### Setting the maximum zone-centre phonon frequency without LO shift of MgZn2CdSe4 (P-42m) by varying the biaxial strain in the (110) plane

For MgZn2CdSe4 (P-42m), the maximum zone-centre phonon frequency without LO shift depends on the biaxial strain in the (110) plane. The aim is a maximum zone-centre phonon frequency without LO shift of 270.8 cm⁻¹, within 0.7 cm⁻¹. We calculate it with PBE in VASP. Calculations are available only at the following settings: 0, +0.8, +1.6 and +2.4 %.

A first calculation at 0 % yields 284.2 cm⁻¹.

The value from the first run is too high. That run used the outermost setting, so nothing lies further in that direction. We therefore turn to +0.8 %, and obtain 279.7 cm⁻¹.

On a linear estimate, the target lies at about +2.38 %. The nearest setting we can use is +2.4 %. There the value is 270.4 cm⁻¹.

This is within the tolerance. No further run is needed.